We look for a crystal with a minimum direct gap of 7.5 eV, allowing 0.2 eV. There are 9 candidates, all crystals of space group R3m that contain oxygen. The calculations use GLLB-SC in GPAW 26.7.0, one candidate at a time. Before these calculations, the structures were relaxed with PBEsol. Known values of the mean atomic mass for all candidates:

```
candidate,mean atomic mass (u)
KCNO,20.3
HfTiPb2O6,73.7
Al2O3,20.4
SrTiO3,36.7
SrHfO3,62.8
NaCNO,16.3
SrZrO3,45.4
Na2Li2SeO,25.8
ScAlO3,24.0
```

Among crystals of space group R3m that contain oxygen, earlier results link mean atomic mass and minimum direct gap. A higher mean atomic mass mostly means a smaller minimum direct gap. We pick candidates on that basis.

1. First candidate: SrZrO3. Result: 6.9 eV.
2. The value is too low. A lower mean atomic mass should help, so we try SrTiO3 (36.7 u). It gives 4.4 eV.
3. The rule of thumb did not hold for SrTiO3. Its result moved away from the target. The mean atomic mass is not all that counts. The search goes on. Since the result is below the target, I picked a crystal with a lower mean atomic mass, NaCNO with 16.3 u, and got 8.4 eV.
4. A linear estimate from the last two results gives a mean atomic mass of about 20.9 u. The closest remaining candidate is Al2O3 (20.4 u). Its result is 7.3 eV.

So this is the crystal we wanted. It meets 7.5 eV.